Here the pressure is varied until the volume per atom of SnPb3S4 (Cmmm) lies within 0.200 Å³ of 23.551 Å³. Every run uses CHGNet 0.3.0 and the program the chgnet package. The settings at which a run can be made are 0, 2, 4 and 6 GPa, and none besides.

A first calculation at 4 GPa yields 24.437 Å³. It is known that pressure lowers the volume per atom. With the present result too high, that points us towards 6 GPa, and the calculation there gives 23.531 Å³. This lies within the tolerance, so we are finished after two runs. By interpolation between the runs made, the value would equal 23.551 Å³ at roughly 5.96 GPa.